### The biaxial strain in the (0001) plane at which Si4Ge3Sn4C5 (P3m1) reaches a given in-plane stress

At what biaxial strain in the (0001) plane does the in-plane stress of Si4Ge3Sn4C5 (P3m1) come to 4.66 GPa, within 0.50 GPa? This is answered by calculations with rev-vdW-DF2, carried out in VASP 6.6.1. The data set contains runs for -2.4, -1.2, +1.2 and +2.4 %, and for no other settings.

The first setting tried is -2.4 %, and the result is -5.92 GPa.

So far the value is too low. It is known that more stretching needs more tensile stress. This points to +1.2 % as the next setting, and the run there gives 2.56 GPa.

The last two runs define a straight line that meets the target at about +2.1 %. The nearest setting available is +2.4 %, where the calculation gives 4.84 GPa.

With 4.84 GPa at +2.4 %, the target of 4.66 GPa is reached after three runs.